Our goal is a transverse speed of sound of 3.92 km/s, within 0.06 km/s, among 9 crystals of space group P-3m1. We run PBEsol in VASP on one candidate at a time.

From earlier calculations we already know the volume per atom of every candidate. The values are collected here:

```
candidate   volume per atom (Å³)
Ge3SeS2                     19.8
ScIn2N3                     12.1
MgPb2Se3                    25.7
LuScO3                      11.5
Hf2SN2                      13.9
LaYAl2O6                    12.5
Lu2InN3                     12.9
SrMg2Bi2                    31.3
BaCaLi2As2                  22.9
```

Among crystals of space group P-3m1, a larger volume per atom mostly goes with a lower transverse speed of sound, according to earlier results. That helps us decide which candidate to try.

For Ge3SeS2, the first crystal we try, the result is 3.21 km/s. That is too low, so we move to a crystal with a smaller volume per atom: ScIn2N3, at 12.1 Å³. It gives 3.90 km/s. That matches the target within the tolerance, and the search ends with this crystal.